**Determination of the strain along [010] under uniaxial stress at which Zr6CN5 (C2/m) attains a given transverse strain**

Calculations with PBEsol in VASP 6.6.1 are used to determine the strain along [010] under uniaxial stress at which the transverse strain of Zr6CN5 (C2/m) equals 0.520 %, within 0.050 %. It is assumed that runs are possible at -2, -1, +1 and +2 % and at no other settings.

The first run, at +1 %, gives -0.246 %.

The next setting is fixed by the observation that a crystal that is stretched in one direction usually shrinks across it. As the present value is too low, the run is made at -1 %. It gives 0.255 %.

The linear estimate from the last two runs is about -2.1 %. Since -2 % is the nearest available setting, it is chosen, and it gives 0.512 %.

The target of 0.520 % is thus met within the tolerance, and the search is complete after three runs.